This search looks for the share of Cu replaced by Li that brings the mean nearest-neighbour distance of VCu3S4 (P-43m) to 2.2364 Å, to within 0.0010 Å, using PET-OMAD-S calculations in UPET. Runs are available only at the following settings: 0, 33.3, 66.7 and 100 %.

The initial run is made at 66.7 % and gives 2.2460 Å. Too high, but a single run cannot show which way to move. The second run, at 33.3 %, yields 2.2365 Å. The target of 2.2364 Å is met within the tolerance after two runs.